**The electronic permittivity across crystals that contain oxygen: a search for a set value**

The aim is to identify, among 12 crystals that contain oxygen, a crystal whose electronic permittivity is 5.9 within 0.1. Candidates are calculated sequentially with LDA, using the unnamed code. Values of band gap for the candidates, as obtained in earlier calculations, are collected below.

```json
[
  {"candidate": "MgZnIn4O8 (F-43m)", "band gap (eV)": 1.7},
  {"candidate": "YScV2O8 (I-4)", "band gap (eV)": 2.5},
  {"candidate": "CeO2 (I4_1/amd)", "band gap (eV)": 1.8},
  {"candidate": "CaZnO2 (P3m1)", "band gap (eV)": 1.7},
  {"candidate": "ZrO2 (I4_1/amd)", "band gap (eV)": 3.9},
  {"candidate": "Li2SiO3 (Cmc2_1)", "band gap (eV)": 5.4},
  {"candidate": "GaCuO2 (R-3m)", "band gap (eV)": 1.2},
  {"candidate": "BaTiO3 (R3m)", "band gap (eV)": 2.1},
  {"candidate": "YVO4 (I4_1/a)", "band gap (eV)": 2.8},
  {"candidate": "AlGaO3 (R3c)", "band gap (eV)": 4.2},
  {"candidate": "ScAlO3 (P6_3/mmc)", "band gap (eV)": 4.0},
  {"candidate": "TiZnO3 (R-3)", "band gap (eV)": 3.1}
]
```

Earlier results for crystals that contain oxygen show that those with a larger band gap mostly have a lower electronic permittivity. This guides the choice of candidates. The first candidate is YVO4, with a calculated electronic permittivity of 5.1. Since the value falls short of the target, the search moves to a smaller band gap and takes MgZnIn4O8 (1.7 eV). Its result is 4.3. Contrary to expectation from the band gap, the result for MgZnIn4O8 is further from the target. The search proceeds with the remaining candidates. As the result lies below the target, GaCuO2 is chosen next for its smaller band gap of 1.2 eV. It yields 6.0. The value is within the tolerance of the target, so this is the crystal that was looked for, and three runs were needed.